# Locating a target value of density among crystals that contain selenium

Which of 13 crystals that contain selenium has a density of 4.9 g/cm³ within 0.1 g/cm³? To answer this, candidates were calculated one after another using PBE as implemented in CP2K 2026.2.

Known values of mean atomic mass for the candidates are collected in the table below.

| candidate | structure | mean atomic mass (u) |
|---|---|---|
| Na2Li2SeO | R-3m | 25.81 |
| Sc2Sb2Te5Se | Pm | 105.04 |
| BaZrSe3 | P6_3/mmc | 93.09 |
| AlGaCu2Se4 | I-4 | 67.46 |
| PbSe | zinc blende | 143.09 |
| HfRuSe4 | P4/mmm | 99.24 |
| Ir3Se8 | R-3 | 109.86 |
| Pb4Se3S | P4/mmm | 137.22 |
| Zn5Se2S3 | R3m | 58.10 |
| HfSnSe4 | P-4m2 | 102.18 |
| Y4Te2Se | R-3m | 98.54 |
| CaOsSeO2 | P4/mmm | 68.26 |
| GeSb2Te2Se2 | I-4m2 | 104.18 |

The choice of the next candidate draws on earlier results for crystals that contain selenium, in which a higher mean atomic mass was mostly accompanied by a higher density. Starting with Pb4Se3S, the calculated density is 7.8 g/cm³. Since the result is too high, a candidate with a lower mean atomic mass was selected, namely BaZrSe3 (93.09 u), which gives 5.2 g/cm³. As the result exceeds the target, we turned to CaOsSeO2, whose mean atomic mass is lower (68.26 u). The calculated value is 6.8 g/cm³. Contrary to the expected trend, CaOsSeO2 moves the result away from the target, so the mean atomic mass cannot be the sole guide. Being above the target, this result points to a lower mean atomic mass. Na2Li2SeO, with 25.81 u, was therefore calculated next and gives 2.4 g/cm³. A straight line through the last two results puts the target at a mean atomic mass of about 49.93 u. Of the remaining candidates, Zn5Se2S3 comes closest (58.10 u), and it gives 4.5 g/cm³. Joining the last two points by a straight line suggests a mean atomic mass of roughly 64.25 u. We therefore calculated AlGaCu2Se4 (67.46 u), the closest of those left, obtaining 4.9 g/cm³. This is the crystal sought, identified after six runs.